From a set of 10 crystals of four elements, a crystal with a band gap of 3.5 eV, within 0.1 eV, is to be found by successive HSE06@PBE calculations with GPAW. The geometries used here were obtained from an earlier relaxation with r2SCAN.

Known values of the mean atomic mass are given for all candidates in the following table.

| candidate | structure | mean atomic mass (u) |
|---|---|---|
| AgHgPS3 | Cc | 73 |
| TaBi2SbO8 | Pmmm | 71 |
| Mg2Cd3Hg3S8 | P222 | 78 |
| SiGeN2O | Cc | 29 |
| Zn2SiSnO6 | R3 | 37 |
| ZrAl2PbO6 | I-42m | 45 |
| Sr2ZrPbO6 | Fm-3m | 57 |
| SrGaSiH | P3m1 | 47 |
| Li2AsPS6 | Cm | 31 |
| Cs2TlMoF6 | Fm-3m | 68 |

Candidates are selected on the basis that, for crystals of four elements, earlier results mostly link a higher mean atomic mass with a smaller band gap.

For TaBi2SbO8, chosen as the starting candidate, the band gap is found to be 2.0 eV.

The value falls short of the target, so a candidate with a lower mean atomic mass is chosen. For Sr2ZrPbO6 (57 u), 4.4 eV is obtained.

As the result is too high, Cs2TlMoF6 is calculated next, its mean atomic mass of 68 u being higher. It yields 3.5 eV.

This crystal is therefore the one sought, and the search was ended after three runs.